Finding the share of Al replaced by Ga at which Al2InN3 (Cm) reaches a target effective electron mass

The question addressed here is which share of Al replaced by Ga brings the effective electron mass of Al2InN3 (Cm) to 0.191 mₑ, to within 0.007 mₑ, and it is answered by a series of PBE calculations with VASP 6.6.1. The setup permits computations at 0, 25, 50, 75 and 100 %, and no further settings are included in the series.

The first run, at 50 %, gives 0.160 mₑ. This value is too low, and since a single run does not show which way to go, a second run is made at 100 %. It gives 0.088 mₑ. From a straight line through the last two points, the target should lie at about 28 %. The closest setting that can be used is 25 %, which yields 0.194 mₑ. This lies within the tolerance around the target of 0.191 mₑ, so the search ends here after three runs.